The mean nearest-neighbour distance of LuOs3B2 (P6/mmm) and the biaxial strain in the (10-10) plane needed to reach a given value

Our aim is to find the biaxial strain in the (10-10) plane at which LuOs3B2 (P6/mmm) has a mean nearest-neighbour distance of 2.3014 Å, within 0.0020 Å. To this end we carry out a series of PBEsol calculations in the unnamed code. The calculations, however, can be carried out only at -1.6, -0.8, 0, +0.8 and +1.6 %, so any answer has to come from among these settings.

The search opens with a run at 0 %, which gives 2.3136 Å. So far the result is too high. Physics tells us that stretching a crystal usually moves its atoms apart, and following that hint we move to −1.6 %, where the value comes out at 2.2917 Å. The straight line through the two most recent runs crosses the target at about −0.89 %. Taking the closest available setting, −0.8 %, we find 2.3025 Å. This meets the target of 2.3014 Å within the tolerance, which brings the search to an end.

To summarise the procedure, the table lists every run described so far, in the sequence in which it was performed.

| strain (%) | mean nearest-neighbour distance (Å) |
|---|---|
| 0 | 2.3136 |
| −1.6 | 2.2917 |
| −0.8 | 2.3025 |